The question here is which pressure gives LaTiNO2 (Pmma) a volume per atom of 12.5 Å³, within 0.1 Å³. It is answered by a series of PBE calculations in VASP. Calculations are available only at the settings 0, 5, 10 and 15 GPa.

The first run, at 5 GPa, gives 12.2 Å³. It is established that pressure lowers the volume per atom. Since the value so far is too low, the search moved to 0 GPa, where the calculation gave 12.5 Å³. That result is within the tolerance, and the search is complete after two runs.